Question: which of 14 crystals that contain strontium has a minimum direct gap of 3.981 eV, within 0.070 eV? We calculate the minimum direct gap with PBE+U in Quantum ESPRESSO, one candidate at a time. The crystal structures were relaxed beforehand with PBE, a different method from the one used here. Known beforehand, the mean atomic mass of the candidates:

```
candidate           mean atomic mass (u)
BaSrZr2O6 (Pmm2)                    50.3
Ba2SrTi3O9 (P3m1)                   43.3
BaSrTi2O6 (Pm)                      41.7
SrTi2PbO6 (Pmm2)                    48.7
Sr2TiSnO6 (I4/m)                    43.8
SrTi2PbO6 (I-42m)                   48.7
SrCu2O2 (I4_1/amd)                  49.3
Sr2CaHf2O7 (I4mm)                   57.0
BaSrTi2O6 (P4/mmm)                  41.7
SrTi2PbO6 (P4/mmm)                  48.7
Sr2CaTi2O7 (I4mm)                   35.3
Sr2HfTiO6 (I4/m)                    49.8
Ba2SrHf3O9 (P-3m1)                  69.4
SrCaTi2O6 (P4/mmm)                  31.9
```

For crystals that contain strontium, earlier results point one way: a higher mean atomic mass mostly comes with a larger minimum direct gap. The choice of candidate follows this.

SrTi2PbO6 (P4/mmm) first. Its minimum direct gap is 2.329 eV. The value falls short. A higher mean atomic mass should help, so Ba2SrHf3O9, at 69.4 u. It gives 3.956 eV. That matches the target of 3.981 eV, so this crystal is the one, found after two runs.